For K2O (antifluorite), the thickness of a film with (110) faces is sought at which the minimum direct gap comes to 1.978 eV, with a tolerance of 0.009 eV. Each run uses HSE06 as implemented in VASP 6.6.1. The crystal structures had been relaxed beforehand with r2SCAN. The available runs are restricted to the settings 4.5, 6.7, 9 and 11.2 Å.

Starting at 11.2 Å, the calculation returns 2.066 eV.

Because the initial run was made at the extreme setting and its value was too high, the search could continue in one direction only. At 6.7 Å the value is 1.972 eV.

The value is within the tolerance of the target, so the search stops here, after two runs in total.